Among 9 crystals of space group P3m1 that contain phosphorus, the aim was to find one whose lattice parameter a is 4.229 Å, give or take 0.020 Å. Each candidate was calculated in turn with PBE+D3(BJ), using SIESTA. The table below lists each candidate together with its mean atomic mass, known beforehand.

```
candidate	mean atomic mass (u)
GaInP2	61.6
AlGa3In2P6	54.3
GaIn2SbP2	80.5
AlIn3As3P	78.4
MgCd2AsP	71.0
GaInSbP	84.3
GaAlP2	39.7
Al2PN	24.7
Ga2AsP	61.3
```

Past results for crystals of space group P3m1 that contain phosphorus show the mean atomic mass and lattice parameter a rising together for the most part, with a higher mean atomic mass generally meaning a larger lattice parameter a. That shaped the order of the search. Ga2AsP was calculated first and gave a lattice parameter a of 3.942 Å. The value falls short, which calls for a higher mean atomic mass. GaInSbP, with 84.3 u, gave 4.263 Å. Going by a straight line through the last two results, the target should lie at a mean atomic mass near 81.9 u. I chose GaIn2SbP2 (80.5 u), the closest of those not yet tried, and got 4.242 Å. So the answer is GaIn2SbP2, at 4.242 Å, found in three runs.